Our search covers 13 crystals that contain vanadium. The target is a formation energy of -3.3152 eV/atom with a tolerance of 0.1000 eV/atom. Each step is one calculation with LDA in CP2K. For every candidate, the mean nearest-neighbour distance is already known from earlier calculations. Here they are.

| candidate | structure | mean nearest-neighbour distance (Å) |
|---|---|---|
| V2SiAs2S2 | P-6m2 | 2.3534 |
| LaVO4 | I4_1/amd | 1.8254 |
| V3BiSb | R-3m | 2.6381 |
| V3Ga3P8 | P-6 | 2.2864 |
| V3Ga3N8 | P-6 | 1.7826 |
| Y2VPO8 | I-4m2 | 1.7276 |
| TiVCN | P4/mmm | 2.0544 |
| VN | NiAs type | 2.0338 |
| VAsCl | P3m1 | 2.3846 |
| Sc6VTe2 | P-62m | 2.7977 |
| V2GaC | P6_3/mmc | 2.1529 |
| VSnBC | R3m | 1.9866 |
| VS2 | R-3m | 2.3094 |

For crystals that contain vanadium, earlier results suggest a pattern. Where the mean nearest-neighbour distance is larger, the formation energy is mostly higher as well. We let this guide the search.

1. First in line is V2SiAs2S2. The calculated formation energy is -0.1972 eV/atom.
2. Too high. To bring the value down, we move to a smaller mean nearest-neighbour distance. The next candidate is Y2VPO8 with 1.7276 Å, and it gives -3.3392 eV/atom.

This is within the tolerance of the target, so this crystal is the one we were looking for.